### Search for a target mean nearest-neighbour distance among crystals that contain germanium

Calculations with LDA in CP2K determine the mean nearest-neighbour distance of 13 crystals that contain germanium, one at a time, until one comes to 2.26 Å, within 0.04 Å.

The mean atomic mass is already known for each candidate:

```
candidate   structure  mean atomic mass (u)
SiGe2Sn3         P3m1                 88.25
Ge3Sb4           P31c                100.70
SiGe            I-4m2                 50.36
GeBi2Te2S2        R3m                115.70
SiGe2Sn         P-4m2                 73.01
Si5Ge3C4           Pm                 33.86
Zr3GeO8         I-42m                 39.52
SiGeSnC3           Cm                 42.58
Ge2C3             R3m                 36.26
Co2Ni2SiGe       P3m1                 55.99
Ga2Ge2Se5       P-3m1                 75.51
GeC              Iba2                 42.32
GeSn4C3         P-4m2                 72.94
```

For crystals that contain germanium, earlier results link the mean atomic mass to the mean nearest-neighbour distance: where the mean atomic mass is higher, the mean nearest-neighbour distance is mostly larger. The choice of candidates follows this.

A first calculation for Ge2C3 yields 1.78 Å. With the value too low, the next candidate is GeSn4C3, with a higher mean atomic mass (72.94 u). It yields 2.23 Å. The search ends with this crystal, which meets the target of 2.26 Å after two runs.